### Finding the share of Sr replaced by La at which SrCa (CsCl type) reaches a given mean nearest-neighbour distance

The mean nearest-neighbour distance of SrCa (CsCl type) depends on the share of Sr replaced by La. We seek the setting that gives 3.82 Å, within 0.01 Å, using calculations with PET-OMAD-S in UPET 0.3.1. The search is restricted to the settings at which runs can be performed, namely 0, 25, 50, 75 and 100 %.

Starting at 50 %, we obtain 3.76 Å. The value falls short of the target, but one run does not tell us which way to proceed. We therefore try 0 %, which gives 3.89 Å. Drawing a straight line through the two most recent points, we expect the target at roughly 27 %. The closest setting we can use is 25 %. It gives 3.82 Å. The result is within the tolerance, so the target of 3.82 Å is met and no further runs are needed.